## Finding a crystal with a chosen refractive index among crystals that contain oxygen

The task is to find a crystal with a refractive index of 1.75 among 10 crystals that contain oxygen. A result within 0.03 counts. We run LDA in the unnamed code, one candidate at a time. Before these calculations, each structure was relaxed with PBEsol. Earlier calculations give the band gap of each candidate. They are listed below.

| candidate | structure | band gap (eV) |
|---|---|---|
| Li2TaNbO6 | R3 | 3.5 |
| TiO2 | Pbcn | 2.6 |
| SrTiO3 | Amm2 | 1.8 |
| SiO2 | Pbcn | 5.6 |
| SiO2 | P4_12_12 | 5.4 |
| Ba3BPO3 | P6_3/mmc | 1.2 |
| Sr3V2O8 | R-3m | 3.6 |
| CaZnC2O6 | R-3 | 4.0 |
| ZnCdC2O6 | R-3 | 3.2 |
| MgZnO2 | R-3m | 2.3 |

For crystals that contain oxygen, past results show a trend. When the band gap is larger, the refractive index is mostly lower. We let this guide the search.

Our first calculation is for SrTiO3. It gives 2.50. Too high, so the next pick has a larger band gap. That is SiO2 (P4_12_12), at 5.4 eV, and it comes out at 1.51. Fit a straight line to the last two points. The target falls at a band gap of roughly 4.5 eV. We pick CaZnC2O6 (4.0 eV), the nearest one left. We get 1.77. This crystal is the one we were looking for.